Among 12 indium-doped crystals, one with a change in volume per atom of 4.251 %, within 0.200 %, is wanted. The calculations are done with SevenNet-0 in SevenNet 0.13.0, candidate by candidate.

From earlier calculations, the candidates have the following values of distance to the site's neighbours.

\begin{tabular}{lrrr}
\hline
candidate & crystal structure & defect & mean distance to neighbours (Å) \\
\hline
TiRuO4 & Cmmm & In-doped, cell of 24 atoms & 2.1467 \\
MgCdO2 & P-4m2 & In-doped, cell of 32 atoms & 2.1155 \\
WSiGe & I4mm & In-doped, cell of 27 atoms & 2.7649 \\
GeSn2Te2Se & P3m1 & In-doped, cell of 24 atoms & 3.1885 \\
MgGeN2 & Pna2\_1 & In-doped, cell of 32 atoms & 2.1768 \\
CaHg & CsCl type & In-doped, cell of 32 atoms & 3.3040 \\
Mg2SiO4 & spinel & In-doped, cell of 28 atoms & 2.0509 \\
Si2N2O & Cmc2\_1 & In-doped, cell of 40 atoms & 2.0636 \\
MnPt3 & Cu3Au type & In-doped, cell of 32 atoms & 2.8379 \\
SiGe4Sn5 & R3m & In-doped, cell of 30 atoms & 2.7843 \\
Mg2Hf3O8 & P6\_3mc & In-doped, cell of 26 atoms & 2.2306 \\
TiZnO3 & R3c & In-doped, cell of 40 atoms & 2.1999 \\
\hline
\end{tabular}

In earlier results for indium-doped crystals, the distance to the site's neighbours and the change in volume per atom mostly move in opposite directions, so a larger distance to the site's neighbours points to a smaller change in volume per atom. This guides the choice.

For In-doped CaHg, the first candidate, the calculated change in volume per atom is 0.402 %. The value falls short of the target, so we go to a smaller distance to the site's neighbours. For In-doped Mg2Hf3O8 (distance to the site's neighbours 2.2306 Å), the result is 4.133 %. This result meets the tolerance, so this crystal is the one we wanted.